Using PBEsol in SIESTA, we look for the thickness of a film with (10-10) faces that brings the ionisation energy of AlP (wurtzite) to 5.661 eV, within 0.004 eV. The set of allowed settings is limited to 6.7, 10.1, 13.5 and 16.8 Å.

The first run, at 10.1 Å, gives 5.607 eV. We are below the target, but one run cannot tell us the direction. A second run at 16.8 Å gives 5.581 eV. That step moved away from the target. We therefore go to the other side, to 6.7 Å, which gives 5.662 eV. This meets the tolerance, and the search finishes.